We searched for the strain along [010] under uniaxial stress that brings the volume per atom of TaNb2AsO10 (Pm) to 13.186 Å³ within 0.008 Å³, calculating each setting with r2SCAN in VASP. The available runs are restricted to -3, -2, -1 and 0 %, and intermediate settings were not computed.

The search began at 0 %, where the value is 13.293 Å³.
The value so far is too high, and since stretching a crystal usually gives it more volume, the next run moved to -1 %, which gave 13.235 Å³.
A linear estimate from the last two runs points to about -1.8 %. We used -2 %, as near to this as possible, and found 13.182 Å³.
That is close enough to the target, 13.186 Å³, and the search stops here after three runs.

The table below lists all runs described above, in the order in which they were made.

| strain (%) | volume per atom (Å³) |
|---|---|
| 0 | 13.293 |
| -1 | 13.235 |
| -2 | 13.182 |